Task: among 15 crystals of three elements, find one with an estimated Vickers hardness of 4.97 GPa, within 0.40 GPa. Each candidate is calculated separately with SevenNet-l3i5 in SevenNet. The table below lists the bulk modulus of every candidate, taken from earlier calculations.

| candidate | structure | bulk modulus (GPa) |
|---|---|---|
| Si3Ge11Sn2 | Pm | 57.93 |
| Ga3In2As5 | C2 | 53.49 |
| In2AsN | P-4m2 | 74.45 |
| AlB5P6 | Cm | 166.32 |
| GaIn5N6 | R3 | 132.18 |
| B5As4P | R3m | 129.76 |
| In3Sb2P | Pmm2 | 42.99 |
| Al4As3P | Cm | 71.41 |
| Si3Sn4C | P3m1 | 56.54 |
| Si2GeSn3 | P3m1 | 48.17 |
| In4P3N | P-43m | 60.33 |
| Al4AsP3 | Amm2 | 82.02 |
| AlB2Sb3 | Imm2 | 63.52 |
| GaInSb2 | P3m1 | 34.57 |
| Si5SnC6 | P31m | 198.21 |

In earlier results for crystals of three elements, crystals with a higher bulk modulus mostly show a higher estimated Vickers hardness. That is the rule used here to select candidates.

Starting with Ga3In2As5, the result is 4.04 GPa. That is too low, so the next candidate should have a higher bulk modulus: In4P3N, with 60.33 GPa. It gives 4.12 GPa. With the value below the target, Al4As3P is chosen for its higher bulk modulus of 71.41 GPa. It yields 4.98 GPa. Since the result lies within the tolerance, the search is over and this crystal is the one sought.